This page records a search among 12 crystals of space group Fm-3m for an elastic constant C44 of 73 GPa (tolerance 3 GPa). Each candidate was calculated individually with rigid-ion Morse as implemented in LAMMPS 22 Jul 2025. For each candidate, the mean nearest-neighbour distance has already been calculated. These values are collected below.

```
candidate,mean nearest-neighbour distance (Å)
Sr6ZrO8,2.3436
SrMgTi2O6,2.0960
Sr2TiSnO6,2.1378
Ca2TiSnO6,2.1034
BaCaZr2O6,2.2534
BaCaSn2O6,2.2058
Ba2TiSnO6,2.1746
SrCaTi2O6,2.1043
SrCaSn2O6,2.1885
Ba2ZrTiO6,2.1796
Ba2TiSiO6,2.0886
Sr2TiGeO6,2.0817
```

In earlier results for crystals of space group Fm-3m, crystals with a larger mean nearest-neighbour distance have mostly shown a lower elastic constant C44. This observation is used to choose among the candidates. The search begins with SrMgTi2O6, which gives 120 GPa. As the result exceeds the target, the search moves to a larger mean nearest-neighbour distance. The next candidate, BaCaSn2O6 (2.2058 Å), yields 90 GPa. The last two results define a straight line. It reaches the target at a mean nearest-neighbour distance of about 2.2680 Å. Among those left, BaCaZr2O6 is closest, at 2.2534 Å, and gives 74 GPa. This crystal meets the target within the tolerance and is the one sought.